# Candidates for a given change in volume per atom from bismuth-doped crystals

The goal is to find, among 10 bismuth-doped crystals, a crystal with a change in volume per atom of 1.910 %. A deviation of 0.100 % is accepted. The change in volume per atom of each candidate is computed separately with PET-MAD-S 1.6 in UPET. The table below gives the distance to the site's neighbours of each candidate, taken from earlier calculations.

```
candidate	crystal structure	defect	mean distance to neighbours (Å)
Si3Ge3SnC	Pmm2	Bi-doped, cell of 32 atoms	2.650
Ti3Nb2CN4	Cm	Bi-doped, cell of 30 atoms	2.345
SiGe4Sn3	Cm	Bi-doped, cell of 32 atoms	2.782
Si7Sn	Amm2	Bi-doped, cell of 32 atoms	2.617
Pb5TeSeS3	R3m	Bi-doped, cell of 40 atoms	2.877
Si2GeSn3N8	Pm	Bi-doped, cell of 28 atoms	2.085
Si5Ge5Pb2	P3m1	Bi-doped, cell of 36 atoms	2.642
La4Sb3	I-43d	Bi-doped, cell of 28 atoms	3.385
TaC	rock salt	Bi-doped, cell of 54 atoms	2.374
Ni3Pd3Si2Ge	P-6	Bi-doped, cell of 27 atoms	2.689
```

For bismuth-doped crystals, earlier results link the distance to the site's neighbours and the change in volume per atom. Where the distance to the site's neighbours is larger, the change in volume per atom is mostly smaller. This guides the selection.

The first candidate is Bi-doped Si7Sn. Its change in volume per atom comes out as 0.451 %. The value is below the target. The next candidate needs a smaller distance to the site's neighbours. Bi-doped Ti3Nb2CN4 has 2.345 Å and gives 3.058 %. The target is estimated at a distance to the site's neighbours of about 2.465 Å by a straight line through the last two points, and Bi-doped TaC, with 2.374 Å, is the closest remaining choice. It gives 1.941 %. This crystal meets the requirement. The search ends after three runs.